Finding the share of W replaced by Ta that gives WSiGe (Cm) a chosen maximum zone-centre vibration frequency

Using MACE-MPA-0 in MACE, we look for the share of W replaced by Ta at which WSiGe (Cm) has a maximum zone-centre vibration frequency of 348.0 cm⁻¹, give or take 1.0 cm⁻¹. The workflow can run calculations only at 0, 25, 50 and 75 %.

The search begins with a run at 50 %, which gives 333.4 cm⁻¹. Since the result is too low and a single point says nothing about the direction, we add a run at 25 %, which gives 345.0 cm⁻¹. That step helped but did not reach the target. A run further on, at 0 %, gives 351.8 cm⁻¹. Since 0 % and 25 % are neighbours and their results enclose 348.0 cm⁻¹ without either being within the tolerance, no available setting satisfies the criterion. The closest result, 345.0 cm⁻¹, comes from 25 %. A straight line drawn between the two results meets the target at about 14 %.